### Selecting among crystals of space group P4/mmm that contain oxygen by volume per atom

The aim is to identify one of 12 crystals of space group P4/mmm that contain oxygen with a volume per atom of 10.15 Å³, accurate to 0.20 Å³, and MACE-MPA-0+D3(BJ) calculations in MACE are carried out candidate by candidate.

Each candidate's mean atomic mass, known from the outset, is collected in the table that follows.

| candidate | mean atomic mass (u) |
|---|---|
| BaSr2Zr3O9 | 48.7 |
| BaZr2PbO6 | 62.3 |
| BaZrAl2O6 | 37.9 |
| TiPbTeO2 | 82.9 |
| KScSn2O6 | 41.7 |
| Ba2ZrHfO6 | 64.0 |
| KScTi2O6 | 27.6 |
| SrZrAl2O6 | 32.9 |
| LaTa2AgO7 | 65.5 |
| BaTiAl2O6 | 33.5 |
| Sr2HfSnO6 | 56.8 |
| Mg3ZnO4 | 25.3 |

Earlier results for crystals of space group P4/mmm that contain oxygen show that those with a higher mean atomic mass mostly have a larger volume per atom, and this trend guided the choice of candidates. The first candidate is BaTiAl2O6, whose volume per atom comes out as 10.42 Å³. The value lies above the target, which points to a candidate whose mean atomic mass is lower. For SrZrAl2O6, with 32.9 u, the result is 10.09 Å³. This value matches the target of 10.15 Å³ within the tolerance, so this crystal is the one sought.